Tuning the maximum zone-centre phonon frequency without LO shift of ScInN2 (P4/mmm) by strain along [001] under uniaxial stress

The question was at which strain along [001] under uniaxial stress the maximum zone-centre phonon frequency without LO shift of ScInN2 (P4/mmm) reached 531 cm⁻¹, within 2 cm⁻¹. I answered it with calculations using PBEsol in SIESTA. The set of settings open to calculation was -1, -0.5, 0, +0.5 and +1 %, and nothing else.

Starting at +1 %, I got 490 cm⁻¹. The result from the first run, made at an end setting, was too low. Because no setting existed past that end, the search could only continue in one direction, and 0 % gave 515 cm⁻¹.

The last two runs, joined by a straight line, pointed to about -0.64 %. The closest setting I could use was -0.5 %, and it gave 523 cm⁻¹. A linear estimate from the previous two points gave about -1.00 %. I ran the nearest available setting, -1 %, which gave 531 cm⁻¹. Since that was close enough to 531 cm⁻¹, no further runs were needed.